Target for Pt2Mo (Immm): density of states near the Fermi level of 0.788 states/eV per atom, tolerance 0.020 states/eV per atom. The setting varied is thickness of a film with (001) faces. Calculations use r2SCAN+rVV10 in VASP 6.6.1. Structures were relaxed beforehand with PBEsol. We can compute at 4.1, 8.3, 12.4 and 16.5 Å, and at no setting in between.

At 4.1 Å the result is 1.841 states/eV per atom. Too high on the first run, which already used an extreme setting. The search can only continue on the opposite side. 8.3 Å gives 0.843 states/eV per atom. Still short of the target. Further on, at 12.4 Å: 0.791 states/eV per atom. Close enough to the target of 0.788 states/eV per atom. Search finished.